# Finding the share of Zn replaced by Cd that gives MgZn3O4 (Pm) a target lattice parameter b

Here we search for the share of Zn replaced by Cd that brings the lattice parameter b of MgZn3O4 (Pm) to 3.40 Å within 0.01 Å, using r2SCAN in VASP 6.6.1. Keep in mind that runs are possible only at 0, 33.3, 66.7 and 100 %.

The first run, at 33.3 %, gives 3.31 Å. Too low. With only one point we do not yet know which way to move, so we run at 66.7 % and get 3.40 Å. This is close enough to 3.40 Å, so the search is complete after two runs.